Using WC in FLEUR, we look for the pressure at which Rb2KNb3O9 (P3m1) has a minimum direct gap of 2.3 eV, give or take 0.1 eV. We took structures that had already been relaxed with HSE06. The settings we can compute are limited to 0, 3, 6 and 12 GPa.

The first run, at 0 GPa, gives 2.9 eV. A first run at the outermost setting gave a value that was too high. The only way to go from there is toward the other end, so we tried 6 GPa next and got 2.6 eV. From a straight line through the two latest points, the target should lie near 12.0 GPa. At 12 GPa, the nearest available setting, we get 2.3 eV. This meets the target of 2.3 eV within the tolerance, so no further runs are needed.